We search 16 crystals that contain silver for one whose elastic constant C13 equals 36 GPa within 1 GPa. Each candidate in turn gets a calculation with PET-MAD-S 1.6 in UPET 0.3.1.

The table below lists the formation energy of every candidate, taken from earlier calculations.

```
candidate,formation energy (eV/atom)
BaGaAgF6 (P312),-2.9712
ScAgS2 (P-42_1m),-1.4274
Ag2HgGeS4 (I-4),-0.3156
AgInTe2 (I-42d),-0.3787
CaZrAg2Pb2 (P-62m),-0.2678
CaAg2S2 (P-3m1),-1.0580
Ag2AuSb (P-3m1),0.1598
TiAl2Ag (P-6m2),-0.1798
Li4AgF5 (R-3m),-2.7723
CdAg2SiSe4 (I-4),-0.4498
AgHF2 (R-3m),-1.4017
CaScAgN2 (R3m),-0.6777
Li7Ag2N3 (R-3m),-0.3026
Ca3Ag3AsP2 (P-62m),-0.8881
InCu2Ag (P3m1),0.0634
BeAg2SnSe4 (I-42m),-0.4328
```

Among crystals that contain silver, a higher formation energy mostly goes with a higher elastic constant C13, as earlier results show. The search uses this to choose its candidates. A first calculation for BeAg2SnSe4 yields 43 GPa. Since the value is too high, we choose CaAg2S2, with a lower formation energy of -1.0580 eV/atom. The calculation gives 45 GPa. Here the rule of thumb fails: CaAg2S2 moves away from the target, which shows that the formation energy is only part of the picture. A lower formation energy should bring the value down, so we try ScAgS2 (-1.4274 eV/atom) and find 50 GPa. With ScAgS2, the result departs from the target despite the rule of thumb, so the formation energy alone does not settle it. A lower formation energy should bring the value down, so we try Li4AgF5 (-2.7723 eV/atom) and find 36 GPa. With this result, the search has found the crystal it needs.